The question is which of 11 crystals with the wurtzite structure has a minimum direct gap of 1.5 eV, within 0.3 eV. We calculate the minimum direct gap one candidate at a time with r2SCAN in Quantum ESPRESSO. We did not relax the structures in this step. That had already been done with PBEsol. Each candidate's mean atomic mass is known beforehand and is listed here.

| candidate | mean atomic mass (u) |
|---|---|
| LiCl | 21 |
| SiC | 20 |
| ZnS | 49 |
| AuCl | 116 |
| ZnO | 41 |
| BeO | 13 |
| CdS | 72 |
| AlN | 20 |
| AlP | 29 |
| BP | 21 |
| BN | 12 |

The choice is guided by earlier results for crystals with the wurtzite structure, where a higher mean atomic mass usually came with a smaller minimum direct gap.

Starting with AlP, we get a minimum direct gap of 2.9 eV. Too high. Next is ZnO, whose mean atomic mass is higher at 41 u, and it gives 1.3 eV. That matches the target of 1.5 eV, and the search ends with this crystal.